# Finding the biaxial strain in the (100) plane that gives Ba2TaGaO6 (P4/mmm) a chosen mean nearest-neighbour distance

At which biaxial strain in the (100) plane does the mean nearest-neighbour distance of Ba2TaGaO6 (P4/mmm) come to 2.146 Å, within 0.001 Å? I answered this with calculations using PBEsol in VASP 6.6.1. Only -1.2, 0, +1.2 and +2.4 % can be used as settings.

At +2.4 %, the first calculation yields 2.149 Å. At this point the result was too high. It is known that stretching a crystal usually moves its atoms apart, so the next run used 0 % and gave 2.142 Å. A linear estimate from the last two points gives about +1.4 %, so I chose the nearest available setting, +1.2 %. This yields 2.145 Å. That is close enough to the target of 2.146 Å, and no further runs were needed.